The question is which share of Br replaced by I gives YCBr (single layer) a mean nearest-neighbour distance of 2.20 Å, with a tolerance of 0.01 Å. Runs with PBE in GPAW 26.7.0 settle it. Our calculations admit no settings other than 0, 25, 50, 75 and 100 %.

A first calculation at 100 % returns 2.26 Å.

An extreme setting starts the search, and its result exceeds the target. This leaves candidates on one side only. Among them, 75 % comes next and gives 2.24 Å.

A linear estimate from the last two runs places the target near 25 %. We run at 25 %, the closest available setting, and obtain 2.20 Å.

The value falls within the tolerance, which concludes the search.